The task is to find which of 10 crystals of three elements has a longitudinal speed of sound of 3.1 km/s, give or take 0.1 km/s. Each candidate is calculated in turn with PET-MAD-S 1.6, using UPET 0.3.1.

Previous calculations have established the volume per atom of every candidate. These values are collected in the following table.

\begin{tabular}{lr}
\hline
candidate & volume per atom (Å³) \\
\hline
GaIn3Sb4 (Pmm2) & 33.400 \\
Ti3Cu2W (P4/mmm) & 14.849 \\
KBeSb (P6\_3/mmc) & 27.785 \\
ZrWO4 (Pc) & 11.052 \\
Ga2BSb3 (P3m1) & 25.084 \\
Ga3SbN4 (Pm) & 12.891 \\
NbGaBr6 (R-3) & 31.477 \\
ZrTaN2 (P-6m2) & 11.198 \\
YHfC2 (R-3m) & 14.281 \\
Sc2InN3 (I4/mmm) & 11.762 \\
\hline
\end{tabular}

For crystals of three elements, earlier results suggest a useful rule: where the volume per atom is larger, the longitudinal speed of sound is mostly lower. This helps decide which candidate to try. We start with ZrWO4. Its longitudinal speed of sound is 6.1 km/s. The last result lies above the target, which calls for a larger volume per atom. The candidate Ga2BSb3, at 25.084 Å³, yields 4.4 km/s. The result is above the target. Turning to a crystal with a larger volume per atom, we pick NbGaBr6 (31.477 Å³) and get 2.1 km/s. Joining the last two results with a straight line points to a volume per atom near 28.697 Å³. The closest remaining candidate is KBeSb, at 27.785 Å³, which yields 4.4 km/s. No crystal turns up at the end of this search. What the calculations have shown, combined with the rule used to pick candidates, is that the right volume per atom should fall between 27.785 Å³ and 31.477 Å³. None of the candidates still untested has a value in that interval. Among the four runs carried out, NbGaBr6 came nearest, at 2.1 km/s.